### Finding the pressure that gives H2C7S6 (P-1) a target lattice parameter a

Which pressure brings the lattice parameter a of H2C7S6 (P-1) to 6.198 Å, within 0.020 Å? Calculations with rVV10 in the unnamed plane-wave code can answer this. Please keep in mind that only 0, 2, 4 and 6 GPa can be computed. Intermediate settings are not accessible.

At 4 GPa, the calculation gives 5.891 Å.

Because pressure usually shortens the lattice parameters, and the current value is too low, the appropriate next step is 0 GPa. The run there gives 6.185 Å. This lies within the tolerance, so the search ends here.